Searching among crystals of space group P6_3 that contain oxygen for a crystal with a target density

The task is to find, among 11 crystals of space group P6_3 that contain oxygen, one with a density of 3.65 g/cm³ ± 0.10 g/cm³. Candidates are calculated one after another with MACE-MPA-0 in MACE 0.3.16. The table gives the known mean atomic mass of all candidates.

| candidate | mean atomic mass (u) |
|---|---|
| KAlGeO4 | 29 |
| RbLiSO4 | 27 |
| FeI3O9 | 45 |
| InI3O9 | 49 |
| LiAgSO4 | 30 |
| LiIO3 | 36 |
| KLiSO4 | 20 |
| GaI3O9 | 46 |
| LuH3O3 | 32 |
| RbGaSiO4 | 35 |
| InIO3 | 58 |

For crystals of space group P6_3 that contain oxygen, earlier results suggest that the mean atomic mass and the density mostly rise together. Candidates with a higher mean atomic mass are therefore expected to have a higher density.

GaI3O9 is calculated first, and its density is 4.94 g/cm³. The result lies above the target, which points to a lower mean atomic mass. The next candidate is RbGaSiO4, with 35 u, and it gives 3.62 g/cm³. That is within the tolerance, so this is the crystal the search was meant to find.